An estimated Vickers hardness of 3.4 GPa, to within 0.1 GPa, is the aim of a search among 16 crystals of space group Amm2. Candidates are calculated one at a time with MACE-MPA-0 in MACE. For each candidate, the mean nearest-neighbour distance from earlier calculations is shown in the table.

| candidate | mean nearest-neighbour distance (Å) |
|---|---|
| Al3InSb2As2 | 2.574 |
| Al2In4B2SbAs7 | 2.382 |
| AlGa3Sb2As2 | 2.552 |
| Al4SbP3 | 2.411 |
| Si3Ge3SnC | 2.187 |
| GaIn3P4 | 2.494 |
| GaIn3As3P | 2.542 |
| Al2GaBP3N | 1.987 |
| Al2In6SbAs7 | 2.591 |
| AlGa3Sb3As | 2.589 |
| GaIn3Sb2P2 | 2.602 |
| GaIn3Sb4 | 2.778 |
| Ga3BP3N | 2.009 |
| GaIn3SbP3 | 2.522 |
| Al2In2SbAs3 | 2.567 |
| Al3BSb2As2 | 2.370 |

For crystals of space group Amm2, a larger mean nearest-neighbour distance has mostly been found together with a lower estimated Vickers hardness. The next candidate is chosen on this basis.

The search starts with Al2In2SbAs3, giving 3.7 GPa. The result exceeds the target, and a candidate with a larger mean nearest-neighbour distance is therefore chosen, namely GaIn3Sb2P2 (2.602 Å). It yields 3.2 GPa. The result falls short of the target, and a candidate with a smaller mean nearest-neighbour distance is therefore chosen, namely Al3InSb2As2 (2.574 Å). It yields 3.8 GPa. Too high a value is obtained, so the search moves to a larger mean nearest-neighbour distance. For Al2In6SbAs7, with 2.591 Å, the result is 3.4 GPa. With this result, the search is concluded. This crystal meets the target.